At what strain along [1-100] under uniaxial stress does the minimum direct gap of LiScS2 (R-3m) reach 2.308 eV, within 0.006 eV? Calculations with PBE in GPAW were used to find out. Structures were relaxed with PBEsol first, and the properties were then calculated on those fixed structures with a different method. Bear in mind that we can only look at 0, +0.75, +1.5 and +2.25 %, since those are the settings for which runs can be done here.

The first run, at 0 %, gives 2.430 eV.
The first run sat at one end of the available settings and its value came out too high. That leaves only the settings on one side, so the next run uses +1.5 %, which gives 2.347 eV.
A straight line through the last two runs reaches the target at about +2.20 %. The nearest available setting is +2.25 %, which gives 2.307 eV.
That meets the target within the tolerance, which ends the search after three runs.